### Identification of a crystal with a given minimum direct gap from among crystals of space group I2_12_12_1

Using r2SCAN in the unnamed code, the minimum direct gap is calculated for one candidate after another, in order to find which of 11 crystals of space group I2_12_12_1 reaches 3.098 eV within 0.100 eV. The volume per atom of each candidate is known from earlier calculations and is listed below.

| candidate | volume per atom (Å³) |
|---|---|
| AlAuSeS | 22.43 |
| AlAgSeS | 22.82 |
| MgSnAsP | 26.28 |
| SbNO | 20.01 |
| MgPbAsP | 27.79 |
| GaInAsP | 24.10 |
| PNO | 12.42 |
| LaHfNO2 | 13.91 |
| MgSiAsP | 22.07 |
| GaCuTeSe | 24.53 |
| Zn2HgS3 | 19.42 |

Among crystals of space group I2_12_12_1, the minimum direct gap has in earlier results mostly fallen as the volume per atom rises, and the search is guided accordingly.

The first crystal calculated is PNO, with a result of 6.280 eV. As the value exceeds the target, the next candidate should have a larger volume per atom. This is MgSiAsP, at 22.07 Å³, which gives 1.559 eV. The last two results, joined by a straight line, point to a volume per atom of about 18.92 Å³. The nearest candidate left is Zn2HgS3 (19.42 Å³), which gives 1.102 eV. For Zn2HgS3, the result moved in the wrong direction, which shows that the volume per atom is not the sole guide. The search is continued. As the value falls short of the target, the next candidate should have a smaller volume per atom. This is LaHfNO2, at 13.91 Å³, which gives 3.079 eV. This lies within the tolerance, and the crystal is accordingly the one sought.